This section describes a search among 13 crystals of space group Imm2 for a minimum direct gap of 1.750 eV, within a tolerance of 0.060 eV. Each candidate was calculated in turn with PBEsol as implemented in GPAW.

For each candidate, the formation energy is already known from earlier calculations, as listed below.

```
candidate     formation energy (eV/atom)
Si3Ge5Sn2                          0.050
Cd2PbS3                           -0.509
CsLiGe2                            0.159
Mg3TeSeS                          -1.124
RbLiGe2                            0.175
Mg2Cd2SiGeO8                      -2.023
BaSc2TiO6                         -3.228
ZnCd4Se3S2                        -0.615
Cd2PbTe3                          -0.260
KLiGe2                             0.160
BaSrTi2O6                         -3.203
Sn2SeS3                           -0.423
Cd2PbSe3                          -0.445
```

For crystals of space group Imm2, earlier results indicate that the minimum direct gap is mostly smaller where the formation energy is higher. The choice of candidates follows this trend.

The search begins with CsLiGe2. Its minimum direct gap is 0.520 eV. Since the result is too low, we moved to a lower formation energy and calculated Mg2Cd2SiGeO8 (-2.023 eV/atom), obtaining 1.717 eV. This crystal satisfies the target of 1.750 eV, which ends the search.